## A target volume per atom among crystals that contain zirconium

Here there are 9 crystals that contain zirconium, and the goal is the one whose volume per atom comes to 35.3 Å³, within 0.6 Å³. Each candidate is calculated separately with PBE, using VASP. To guide the choice, this is the mean atomic mass of every candidate, already known:

| candidate | structure | mean atomic mass (u) |
|---|---|---|
| Zr3Ti2Pb5O15 | R3m | 65.8 |
| Zr2VRe3 | P6_3/mmc | 132.0 |
| ZrV3O8 | P-4m2 | 31.0 |
| Sc2ZrPbO6 | P4/mmm | 48.4 |
| Rb2ZrWCl6 | P-3m1 | 65.9 |
| BaZrTe3 | P6_3/mmc | 122.3 |
| ZrTi2MoSi4 | Pm | 49.4 |
| ZrNb3Mo2N6 | P3m1 | 53.8 |
| ZrWC | P3m1 | 95.7 |

For crystals that contain zirconium, earlier results show that the mean atomic mass and the volume per atom mostly rise together, with a higher mean atomic mass going along with a larger volume per atom, and that guides the search.

Our first pick is Sc2ZrPbO6. It comes out at 13.0 Å³. We're below the target, so we pick BaZrTe3, whose mean atomic mass of 122.3 u is higher. That gives 35.1 Å³. That matches the target of 35.3 Å³, so this is the crystal the search was after.